## Finding the pressure that gives ZnHgS2 (R3m) a chosen mean nearest-neighbour distance

This part searches for a value of the pressure that brings the mean nearest-neighbour distance of ZnHgS2 (R3m) to 2.39 Å. Results within 0.01 Å count as a match. The method is PBE, and the program is SIESTA. Results can be computed for 0, 2, 4 and 6 GPa, but not for any other setting.

The first calculation is at 6 GPa. The result is 2.37 Å.

So far the result is too low. Since pressure usually brings the atoms closer together, the next setting should be 4 GPa. The run with 4 GPa gives 2.39 Å.

This result is within the tolerance of the target. The search ends here.